Screening crystals of space group Amm2 for a target Debye temperature

Target: a Debye temperature of 883.8 K, within 30.0 K, among 14 crystals of space group Amm2. Candidates are run one by one with PET-OMAD-S in UPET.

Earlier calculations give the following volume per atom for the candidates.

| candidate | volume per atom (Å³) |
|---|---|
| TaNb2V3N6 | 9.44 |
| TaW3N4 | 10.25 |
| Ag7Au2Sn3 | 18.77 |
| V6BC3 | 9.04 |
| Zr2TiTaSi8 | 15.25 |
| ZrWSi2Ge2 | 15.42 |
| Y3Mg3Ag2Hg | 22.82 |
| La2AlSi | 26.52 |
| Sr3Ca3ZnAu2Hg | 29.91 |
| Zr2TiNbSi8 | 15.27 |
| Cs5KS6 | 36.45 |
| Ta3Nb2N5 | 10.65 |
| V2Ru3MoSi3 | 13.44 |
| Sc6Al3GaN10 | 10.27 |

Among crystals of space group Amm2, a larger volume per atom has mostly gone with a lower Debye temperature in earlier results, and the choice follows this.

The search starts with Zr2TiNbSi8, which gives 576.0 K.

Too low, so next is V6BC3, with its smaller volume per atom (9.04 Å³). It comes out at 878.6 K.

That matches the target of 883.8 K, so this is the crystal sought. The search ends after two runs.